Adjusting number of layers to reach a chosen band gap in InSe (C2/m)

I wanted to find the number of layers at which the band gap of InSe (C2/m) reaches 1.35 eV, within 0.03 eV, using PBE+D3(BJ) calculations in VASP 6.6.1. Calculations can be carried out at 1, 2, 3 and 4 layers and at no other setting.

At 1 layer, the first result was 1.73 eV. I started at the end of the available range and got a value that was too high. That leaves only the settings on one side, and I continued with 2 layers, which gave 1.46 eV.

The last step went the right way but not far enough, so I ran 3 layers next. It gave 1.33 eV. The result lies within the tolerance of the target, so no further runs are needed.

Below I list the complete set of runs described so far, ordered as they were made.

```
layers  band gap (eV)
1                1.73
2                1.46
3                1.33
```